The question here is at which pressure the lattice parameter c of Al6Co2Pt (P4/mmm) reaches 8.10 Å, within 0.01 Å. I answered it with SevenNet-l3i5 calculations in SevenNet 0.13.0. Keep in mind that we can run it at 0, 2, 4, 6 and 8 GPa, and at no other setting.

The first run was at 0 GPa, with a result of 8.20 Å. The value so far is too high. Since pressure usually shortens the lattice parameters, the next setting belongs on the side that corrects this, so I tried 2 GPa, which gives 8.17 Å. Going by a straight line through the last two points, the target should be reached near 6.7 GPa. The nearest available setting, 6 GPa, gave 8.10 Å. This result is close enough to 8.10 Å, so no further runs are needed. The search took three runs in total.